Formation energy across crystals that contain potassium: a search for a target value

Among 15 crystals that contain potassium, we look for a formation energy of -1.1153 eV/atom within 0.0800 eV/atom, computing each candidate with PBEsol in GPAW. Earlier calculations give the volume per atom for every candidate, as the following table shows.

```
candidate	structure	volume per atom (Å³)
K2AgSbBr6	Fm-3m	33.35
K2GaAgF6	Fm-3m	15.60
KNaHCl	I-4m2	23.08
KMgBi	P4/nmm	32.88
KLaSn2O6	I-42m	13.16
K6ZnS4	P6_3mc	27.83
KBeSb	P6_3/mmc	26.87
KFeSe2	C2/c	25.67
KHfPBr2	P-6m2	30.35
KNa2BiF6	Fm-3m	20.57
KCrS2	R-3m	19.61
KNa5Sb2	P3m1	30.83
KNa2Cl3	Immm	24.69
KCl	CsCl type	25.94
KInSe2	P-4m2	34.10
```

Earlier results indicate that, among crystals that contain potassium, the formation energy is mostly higher when the volume per atom is larger. We let this guide the search.

For KCl, the first candidate, we obtain a formation energy of -1.9504 eV/atom. To raise the result, we pick K2AgSbBr6, whose volume per atom is larger at 33.35 Å³. The calculation gives -1.1252 eV/atom. The target is met by K2AgSbBr6, with -1.1252 eV/atom. In total we use two runs.